**Choosing the strain along [100] under uniaxial stress that gives SiO2 (C2) its target volume per atom**

We seek the strain along [100] under uniaxial stress at which SiO2 (C2) has a volume per atom of 17.572 Å³ (tolerance 0.020 Å³). The volume per atom is calculated with PBEsol, using GPAW 26.7.0. The runs are restricted to -1, 0, +1 and +2 %, and no other settings are available.

A first calculation at 0 % yields 17.380 Å³.

The value so far is too low. Since stretching a crystal usually gives it more volume, the next setting to try is +2 %, which gives 17.580 Å³. This falls within the tolerance, which ends the search.